### The formation energy of crystals of four elements and the search for a target value

This part of the report searches 12 crystals of four elements for one with a formation energy of -1.5826 eV/atom, within 0.1000 eV/atom, and the formation energy of each candidate is calculated in turn with PBEsol in the unnamed code. The table below lists the known mean atomic mass of all the candidates.

<table>
<tr><th>candidate</th><th>structure</th><th>mean atomic mass (u)</th></tr>
<tr><td>ZrTa2CrW2</td><td>C2/m</td><td>145.47</td></tr>
<tr><td>Ba2ZrSnO6</td><td>Fm-3m</td><td>58.06</td></tr>
<tr><td>Sc2Al2As3N</td><td>I4/mmm</td><td>47.83</td></tr>
<tr><td>Ti3MoCN3</td><td>Amm2</td><td>36.70</td></tr>
<tr><td>LaLuAl2O6</td><td>P4/nbm</td><td>46.38</td></tr>
<tr><td>HfWCN</td><td>P3m1</td><td>97.09</td></tr>
<tr><td>Lu5Y2GaN8</td><td>P4/mmm</td><td>77.15</td></tr>
<tr><td>In2Au2PdSb</td><td>R3m</td><td>141.96</td></tr>
<tr><td>HfTi2NbO8</td><td>Cmm2</td><td>41.26</td></tr>
<tr><td>CoAu2Pd3Sn2</td><td>Pmm2</td><td>126.19</td></tr>
<tr><td>Fe4TeSO12</td><td>Cmmm</td><td>31.95</td></tr>
<tr><td>SrLaZr2O6</td><td>I-42m</td><td>50.50</td></tr>
</table>

For crystals of four elements, earlier results indicate that a higher mean atomic mass usually goes together with a higher formation energy. This helped in deciding which candidate to try.

The first candidate is CoAu2Pd3Sn2, whose formation energy comes out as -0.2086 eV/atom. The value is above the target, so the search moves to a candidate with a lower mean atomic mass. This is Lu5Y2GaN8, whose mean atomic mass is 77.15 u, and it gives -1.6200 eV/atom. This is close enough to the target of -1.5826 eV/atom, so this crystal is the one that was sought, found after two runs.